The shortest interatomic distance of InP (zinc blende) as a function of uniaxial strain along z

Calculations with PBEsol in the unnamed code are used to find the uniaxial strain along z at which the shortest interatomic distance of InP (zinc blende) comes to 2.521 Å, to within 0.002 Å. Calculations are available only at -3, -2, -1.5, -1, -0.5, 0, +0.5, +1, +1.5, +2 and +2.5 %.

Starting at 0 %, the calculation gives 2.545 Å. Stretching a crystal usually moves its atoms apart, as is known. As the value so far is too high, the search continues with -0.5 %, which produces 2.541 Å. On a linear estimate from the last two points, the target would be met at about -3.00 %. A run at -3 %, the nearest setting available, gives 2.520 Å. With this result inside the tolerance, the search is complete after three runs.